**Finding the biaxial strain in the (0001) plane that gives WSe2 (P6_3/mmc) a chosen minimum direct gap**

The target is a minimum direct gap of 1.463 eV for WSe2 (P6_3/mmc), with a tolerance of 0.020 eV. Runs with rev-vdW-DF2 in VASP are made at different values of the biaxial strain in the (0001) plane until it is met. No settings other than -0.75, 0, +0.75 and +1.5 % can be run.

A first run at 0 % gives 1.516 eV. Since the value is too high and one run gives no trend, a further run follows at +1.5 %. It gives 1.342 eV. Drawing a straight line through the two latest points places the target near +0.46 %. The run is made at +0.75 %, the nearest available setting, and gives 1.426 eV. A linear interpolation between the results for 0 % and +0.75 % reaches the target of 1.463 eV at about +0.44 %. That point lies between two available settings. Neither of them meets the tolerance. The closest result is 1.426 eV, for +0.75 %.